Which of 12 films that contain magnesium has a work function of 3.891 eV, within 0.050 eV? The work function is calculated for one candidate at a time with r2SCAN in VASP.

Values of the mean nearest-neighbour distance from earlier calculations are given for each candidate in the table below.

```
candidate          crystal structure    film  mean nearest-neighbour distance (Å)
Mg2Cu3Si(10-10)             P6_3/mmc   8.6 Å                               2.5201
MgGaNi2(110)                 Heusler   4.1 Å                               2.4657
Mg2Cu(010)                      Fddd   8.9 Å                               2.5922
MgZn2CdO4(010)                  Amm2   7.9 Å                               1.9101
MgZn2(001)                      C2/c   7.2 Å                               2.7323
MgAlPt2(001)                    P2_1   5.0 Å                               2.5640
BaMg2(10-10)                P6_3/mmc  17.0 Å                               3.3390
MgGaAu2(10-10)              P6_3/mmc  11.4 Å                               2.6387
MgAl2AgAu2(10-10)              P-3m1  15.5 Å                               2.6482
MgCuSb(110)             half-Heusler   6.5 Å                               2.6027
Mg2Pb(10-10)               CdI2 type   8.8 Å                               3.0262
YMgTl(10-10)                   P-62m  19.4 Å                               3.0104
```

Among films that contain magnesium, a larger mean nearest-neighbour distance has mostly gone with a smaller work function in earlier results, and the choice is guided by this.

1. The first calculation, for Mg2Cu3Si(10-10), yields 3.978 eV.
2. With the result above the target, MgAlPt2(001) follows, having a mean nearest-neighbour distance of 2.5640 Å, which is larger. Its result is 4.117 eV.
3. The result for MgAlPt2(001) moved away from the target, against the rule of thumb, so the mean nearest-neighbour distance evidently does not decide the matter alone. With the result above the target, MgAl2AgAu2(10-10) follows, having a mean nearest-neighbour distance of 2.6482 Å, which is larger. Its result is 4.652 eV.
4. Against expectation, the result for MgAl2AgAu2(10-10) is further off, and the mean nearest-neighbour distance alone cannot be relied upon. With the result above the target, YMgTl(10-10) follows, having a mean nearest-neighbour distance of 3.0104 Å, which is larger. Its result is 3.423 eV.
5. From the last two results, a linear estimate suggests a mean nearest-neighbour distance of about 2.8725 Å. The remaining candidate nearest to this is MgZn2(001) (2.7323 Å), giving 3.856 eV.

The result falls within the tolerance of the target, so this is the crystal being sought.